Setting the density of Cu (fcc) by way of the pressure

The aim is to find the pressure at which Cu (fcc) has a density of 9.46 g/cm³, to within 0.01 g/cm³. The runs use r2SCAN in the unnamed code. The available settings are 0, 1.5, 3 and 4.5 GPa, and no others.

The first run, at 1.5 GPa, gives 9.30 g/cm³.

The value so far is too low. Since pressure raises the density, the next setting to try is 4.5 GPa. It gives 9.46 g/cm³. That matches 9.46 g/cm³ within the tolerance, so no more runs are needed.